This section looks among 10 crystals of space group C2 that contain oxygen for one whose minimum direct gap lies within 0.10 eV of 6.99 eV. Each candidate was calculated in turn with MS2 in VASP 6.6.1. The geometry of each crystal comes from a prior relaxation with PBEsol.

For all candidates the mean atomic mass is known beforehand, as shown here.

```
candidate	mean atomic mass (u)
TiC2O6	18.65
Ge2CO6	28.14
Si2CO6	18.24
Si3CO8	18.69
Si4GeSnO12	27.54
ScGaSi2O7	25.71
TiSiO4	23.32
Sn2CO6	38.38
TiGe2O6	32.12
TiSi3O8	21.68
```

Among crystals of space group C2 that contain oxygen, a higher mean atomic mass has mostly gone with a smaller minimum direct gap in earlier results. This guided the choice of candidates.

A first calculation for Si4GeSnO12 gave 4.14 eV.

As the result was below the target, the next candidate needed a lower mean atomic mass. Si2CO6, with 18.24 u, gave 6.92 eV.

With this result inside the tolerance, this crystal is the one sought, found after two runs.